### Searching point defects in crystals that contain nitrogen for a wanted defect formation energy

The task is to find, among 12 point defects in crystals that contain nitrogen, a crystal with a defect formation energy of 8.0 eV give or take 0.3 eV. We work through the candidates one by one, using SevenNet-l3i5+D3(BJ) in SevenNet 0.13.0.

Here are the values of outward shift of the neighbours for the candidates, known from earlier calculations.

```
candidate	crystal structure	defect	mean outward shift of neighbours (Å)
ZnN2O6	Pa-3	Zn vacancy, cell of 35 atoms	0.1
BN	wurtzite	B vacancy, +2.4% biaxial strain in the (0001) plane, cell of 47 atoms	0.2
AlIn2N3	P3m1	In vacancy (site 2 of 4), cell of 35 atoms	0.0
AlGaIn3N5	R3m	In vacancy (site 2 of 3), cell of 29 atoms	0.0
AlGaInN3	P3m1	Al-on-Ga antisite (site 1 of 2), cell of 36 atoms	-0.1
ScInN2	P4/mmm	N vacancy (next to 4 In and 2 Sc), cell of 31 atoms	0.0
Ge3N4	P31c	Ge vacancy (site 2 of 2), cell of 27 atoms	0.1
SiGeN2O	Cm	Si vacancy, cell of 29 atoms	0.1
NaNO2	Imm2	N vacancy, cell of 31 atoms	-0.6
Ta3NbN4	Cmm2	Ta vacancy (site 1 of 2), cell of 31 atoms	0.1
ZnSiN2	P3m1	Zn vacancy, cell of 35 atoms	-0.1
AlGaIn2N4	P3m1	Ga vacancy, cell of 31 atoms	0.2
```

Among point defects in crystals that contain nitrogen, a larger outward shift of the neighbours usually goes with a higher defect formation energy, according to earlier results. This helps us decide which candidate to try next. First up is the Zn vacancy in ZnN2O6. Its defect formation energy is 4.7 eV. The result is below the target. We therefore move to a larger outward shift of the neighbours and try the B vacancy in BN (0.2 Å), which gives 8.0 eV. So this crystal is the one we were searching for, and we can stop here.